The share of Se replaced by S at which the band gap of GeSnSe4 (single layer) reaches 0.44 eV, within 0.02 eV, is sought by calculations with PBE+D3(BJ) in Quantum ESPRESSO. Relaxation of the structures had been carried out beforehand with PBEsol. No settings other than 0, 37.5, 50, 87.5 and 100 % were considered in the runs.

The search is started at 87.5 %, which gives 0.87 eV. As the result is too high and its dependence on the setting is not yet known, 50 % is tried as a second point. It yields 0.45 eV. This is within the tolerance, and the search is ended.